For MnSeO4 (Cmcm), which biaxial strain in the (001) plane gives a volume per atom of 13.737 Å³ within 0.010 Å³? Calculations with CHGNet 0.3.0 in the chgnet package answer this. The calculations cover -2.25, -1.5, -0.75 and 0 %. No other settings are available.

Start at 0 %. Result: 13.913 Å³. Current result: too high. From physics, stretching a crystal usually gives it more volume. So the search moves to -1.5 %. Result: 13.741 Å³. This falls within the tolerance, and the search is done.